CdHgTeSe (Pmm2): tuning the mean nearest-neighbour distance through the biaxial strain in the (001) plane

Calculations with PBE in GPAW 26.7.0 are used to find a biaxial strain in the (001) plane for CdHgTeSe (Pmm2). At that setting, the mean nearest-neighbour distance should equal 2.730 Å within 0.001 Å. Only the settings -3, -2, -1 and 0 % can be computed. Values between them are not available.

The search starts at 0 %, which gives 2.749 Å. So far the result is too high. It is known that stretching a crystal usually moves its atoms apart. The search therefore moves to -1 %. The value there is 2.743 Å. Drawing a straight line through the last two points, we expect the target near -3.2 %. The run at -3 %, the nearest setting, gives 2.730 Å. The result is close enough to 2.730 Å. The search is complete after three runs.